### Target mean nearest-neighbour distance of BaTiO3 (P4mm) by varying the biaxial strain in the (001) plane

Question: which biaxial strain in the (001) plane gives BaTiO3 (P4mm) a mean nearest-neighbour distance of 2.107 Å, to within 0.002 Å? Runs with VASP at the PBEsol level settle it. Runs are available only at -1.5, -0.75, 0, +0.75 and +1.5 %.

At 0 %, the starting value is 2.089 Å. With the value too low and given that stretching a crystal usually moves its atoms apart, the search continues at +0.75 %: 2.098 Å. A straight line through the last two runs reaches the target near +1.50 %. The nearest available setting, +1.5 %, gives 2.108 Å. That matches 2.107 Å within tolerance, so the search stops here, after three runs.